# Tuning the mean nearest-neighbour distance of Fe4Co3Ni (Cmmm) by biaxial strain in the (001) plane

Task: find the biaxial strain in the (001) plane at which Fe4Co3Ni (Cmmm) has a mean nearest-neighbour distance of 2.413 Å ± 0.002 Å, using PBEsol in GPAW. No setting other than -1.5, -1, -0.5 and 0 % can be run.

The first run, at -1 %, gives 2.403 Å.

The value so far is too low. Since stretching a crystal usually moves its atoms apart, the next setting is -0.5 %, which gives 2.414 Å.

At -0.5 % the result, 2.414 Å, is close enough to 2.413 Å. The search took two runs.

Interpolation between runs puts the exact value of 2.413 Å at about -0.545 %.